To identify a crystal with an elastic constant C11 of 238.7 GPa (tolerance 6.0 GPa) among 9 crystals of space group P-4m2, PET-MAD-S 1.6 calculations were run in UPET for one candidate at a time. Values of the mean nearest-neighbour distance from earlier calculations are given for all candidates in the table that follows.

```
candidate   mean nearest-neighbour distance (Å)
Ca2CdSe2F2                                2.482
TiSnC2                                    2.094
CsYCdN2                                   2.514
Ga2PN                                     2.105
BeHgS2                                    2.254
Ge3Sn                                     2.535
MgCu2Se2                                  2.518
In2AsN                                    2.329
AlInB2Sb4                                 2.444
```

Earlier results for crystals of space group P-4m2 had shown a tendency for those with a larger mean nearest-neighbour distance to have a lower elastic constant C11, and the search made use of this.

The initial candidate, TiSnC2, gave an elastic constant C11 of 263.7 GPa. As the last result was too high, the search moved to a larger mean nearest-neighbour distance and took Ga2PN (2.105 Å), giving 236.6 GPa. With this result, the crystal that was looked for had been found.